Our target is a minimum direct gap of 1.273 eV for GaSBr (Pmmn), within 0.009 eV, and the setting to vary is the strain along [010] under uniaxial stress. Each run is an LDA calculation in CP2K 2026.2. Any answer has to come from a short list, since runs are available at -3.6, -2.4, -1.2 and 0 % and nowhere in between.

At 0 %, the starting point, the result is 1.330 eV. The search began at an extreme setting, and the result came out too high. That leaves settings on one side only. Trying -2.4 % next gives 1.213 eV. A linear estimate from the last two runs points to roughly -1.2 %, so the next run is at -1.2 %, the nearest available, giving 1.274 eV. That is within the tolerance, so the search stops here.